Which of 13 crystals that contain palladium has a bulk modulus of 89 GPa, within 5 GPa, is determined with HSE06 in the unnamed plane-wave code, the bulk modulus being calculated for one candidate at a time. Earlier calculations give the following values of the mean nearest-neighbour distance for the candidates.

```
candidate      structure  mean nearest-neighbour distance (Å)
NiCuPdSn            Pmmm                                2.662
In2Pd       antifluorite                                2.772
BaSrZrPdO6         F-43m                                2.164
NiAuPdSn            P3m1                                2.521
In4AuPd           P4/mmm                                2.789
Pd3RuSi8           Pm-3m                                2.439
AlPd           CsCl type                                2.643
PdIrO2              R-3m                                2.005
In8CoCuPd2        I4/mmm                                2.685
NiPd2Sn           P4/mmm                                2.760
PdPtSi      half-Heusler                                2.457
GaPd5P            P4/mmm                                2.501
SrCuPdGe2          I-4m2                                2.678
```

Earlier results for crystals that contain palladium indicate that a larger mean nearest-neighbour distance mostly comes with a lower bulk modulus, and the candidates are chosen with this in mind. The search starts with NiCuPdSn, giving 152 GPa. The value lies above the target. The next candidate, In4AuPd, has a larger mean nearest-neighbour distance (2.789 Å) and yields 79 GPa. From a linear estimate through the last two results, the target corresponds to a mean nearest-neighbour distance of about 2.772 Å. The closest remaining candidate is In2Pd, with 2.772 Å, which yields 86 GPa. This crystal matches the target of 89 GPa, and the search is stopped.